We search among 10 crystals that contain indium for one with a band gap of 1.417 eV within 0.060 eV, computing one candidate at a time with r2SCAN in VASP 6.6.1. We take the crystal structures as relaxed with PBEsol and do not relax them again.

For each candidate we already know the mean atomic mass, given below:

| candidate | structure | mean atomic mass (u) |
|---|---|---|
| AlIn2AsP2 | I-4m2 | 65.6 |
| InNi2Sb | Pmn2_1 | 88.5 |
| ScAl2InSb4 | Pmm2 | 87.6 |
| ScInSiGeO7 | P1 | 33.9 |
| In3SbAs2 | Cm | 102.7 |
| InAsS2 | P-6m2 | 63.5 |
| InCuSe2 | Cmmm | 84.1 |
| In2O3 | Pbcn | 55.5 |
| MnIn2AgSe4 | I-42m | 88.5 |
| Al2In3P5 | R3m | 55.3 |

Among crystals that contain indium, a higher mean atomic mass has mostly gone together with a smaller band gap in earlier results, and the search makes use of this.

We start with ScAl2InSb4. The calculation gives 0.960 eV.

To raise the result, we pick AlIn2AsP2, whose mean atomic mass is lower at 65.6 u. The calculation gives 1.419 eV.

The value meets the target of 1.417 eV within the tolerance, so this crystal is the one we want.